The aim is a mean nearest-neighbour distance of 1.909 Å for AlWO4 (Cmmm), within 0.002 Å. The biaxial strain in the (001) plane required is searched for with HSE06 in the unnamed code. Calculations are available for -0.75, 0, +0.75 and +1.5 % only.

A first run at +1.5 % gives 1.915 Å. It is known that stretching a crystal usually moves its atoms apart. As the current value is too high, 0 % is run next and gives 1.896 Å. Linear estimation from the last two results gives about +1.03 %. At +0.75 %, the nearest setting available, 1.905 Å is obtained. The target of 1.909 Å falls between the results for +0.75 % and +1.5 %, which are adjacent settings, yet neither result is within the tolerance. +0.75 % comes closest, at 1.905 Å. A straight line between the two results gives about +1.05 %.

Each run described above is listed in the table, in order of execution.

```
strain (%)	mean nearest-neighbour distance (Å)
1.5	1.915
0	1.896
0.75	1.905
```